Suppose we need the lattice parameter c of Ge2Sn2Se3S (Pm) to be 10.8213 Å, within 0.0200 Å. Calculations with rev-vdW-DF2 in Quantum ESPRESSO 7.5 tell us which pressure achieves this. Calculations are available only at the following settings: 0, 1, 2, 3 and 4 GPa.

Starting at 0 GPa, the result is 11.1532 Å. With the result too high, we can rely on a simple physical fact: pressure usually shortens the lattice parameters. The setting that this suggests next is 1 GPa, and it gives 11.0453 Å. Following a straight line through the previous two results leads to about 3.1 GPa, so the next run is at 3 GPa. It gives 10.8775 Å. A straight line through the last two runs reaches the target at about 3.7 GPa. The nearest available setting is 4 GPa, which gives 10.8177 Å. That is close enough to the target of 10.8213 Å, and the search stops.